**Finding the biaxial strain in the (0001) plane that gives Ta2NbO6 (P-3m1) a target strain normal to the plane**

The question addressed here is what biaxial strain in the (0001) plane gives Ta2NbO6 (P-3m1) a strain normal to the plane of -1.969 %, to within 0.400 %. Each step is a calculation with CHGNet 0.3.0, carried out in the chgnet package. The available settings are limited to -2.4, -1.2, +1.2 and +2.4 %.

A first calculation at +2.4 % returns -3.549 %. The value so far is too low. Since a crystal that is stretched in a plane usually gets thinner across it, the next run used +1.2 %, which gave -1.894 %. This meets the target within the tolerance, and the search finished after two runs.